### Searching crystals that contain molybdenum for a target Young's modulus

In this example we had 13 crystals that contain molybdenum and wanted to find one with a Young's modulus of 333.95 GPa, within 10.00 GPa. We calculated the Young's modulus with PET-OMat-S in UPET 0.3.1, one candidate at a time.

The formation energy of each candidate was already known from earlier calculations. We listed these values in the table below.

```
candidate   structure  formation energy (eV/atom)
Ag3Mo5           C2/m                      0.5063
Mo3PC2            R32                     -0.1081
Nb3AlCuMo3       Pmm2                     -0.0228
VMo7C4           P3m1                     -0.1871
Mg2CrMoN4       P-3m1                     -0.8270
Ta2CoMo       Heusler                     -0.1290
Nb3Co2Mo         Fmm2                     -0.1121
AlMo2B2          Cmmm                     -0.4628
TiMoN2           P312                     -1.0093
NaCrMoS4         P2/m                     -0.7342
ErNbMo4         F-43m                      0.0609
TiCoRuMo         Pmmm                     -0.1197
WMoGe             R3m                      0.2536
```

Our choice was guided by earlier results for crystals that contain molybdenum. In those, a higher formation energy had mostly come with a lower Young's modulus. Our first calculation was for AlMo2B2, which gave 373.48 GPa. Since the value was too high, the next candidate needed a higher formation energy. We took VMo7C4 (-0.1871 eV/atom), which gave 338.32 GPa. This crystal met the target of 333.95 GPa within the tolerance, so we stopped.